Finding a set density of states near the Fermi level among films that contain titanium

Which of 16 films that contain titanium has a density of states near the Fermi level of 0.608 states/eV per atom, within 0.040 states/eV per atom? Runs with r2SCAN in VASP test one candidate at a time. The mean nearest-neighbour distance of every candidate is known from earlier calculations:

```
candidate	crystal structure	film	mean nearest-neighbour distance (Å)
Ti2SiGe(100)	Pmn2_1	3.7 Å	2.52
TiAl(101)	P4/mmm	6.9 Å	2.77
Ti2Ni2SiGe(010)	P2_1/m	5.5 Å	2.38
Ti2VN3(110)	I4/mmm	8.3 Å	2.03
HfTiC(010)	Cmmm	15.3 Å	2.17
Ti2NbN3(001)	I4/mmm	19.2 Å	2.10
ZrTiSi4(001)	P2/c	4.3 Å	2.46
HfTi4N5(010)	Immm	4.3 Å	2.08
Ti3Pb(0001)	P6_3/mmc	4.7 Å	2.78
Ti3CN2(001)	I4/mmm	12.7 Å	2.09
TiIrSi2(001)	P2_1/m	6.0 Å	2.39
Ti3Al2Ga(100)	C2/m	8.4 Å	2.77
TiTaAl3Co(010)	Amm2	3.7 Å	2.46
ZrTiSi2Ge2(100)	C2	4.4 Å	2.50
TiPtSi2(100)	Pmn2_1	4.0 Å	2.45
ZrTi2(11-20)	P-6m2	11.7 Å	2.77
```

Earlier data on films that contain titanium: mean nearest-neighbour distance and density of states near the Fermi level mostly rise together. So a larger mean nearest-neighbour distance points to a higher density of states near the Fermi level. This guides the selection.

The first candidate, Ti3CN2(001), gives 0.351 states/eV per atom.

The last result is too low, so the search moves to a larger mean nearest-neighbour distance. HfTiC(010) (2.17 Å) gives 0.601 states/eV per atom.

The result is within the tolerance. This crystal is the answer. The search took two runs.